**Tuning the in-plane stress of W2MoSi3Ge3 (I4mm) through the biaxial strain in the (001) plane**

Which biaxial strain in the (001) plane brings the in-plane stress of W2MoSi3Ge3 (I4mm) to 5.2 GPa, within 1.0 GPa? revTPSS calculations in VASP give the answer. Calculations can be done at -2, -1, +1 and +2 % and at no other settings.

A first run at -1 % yields -5.0 GPa.

More stretching needs more tensile stress. With the current value too low, the next setting is +1 %, which yields 4.7 GPa. That is close enough to the target of 5.2 GPa, and the search stops after two runs.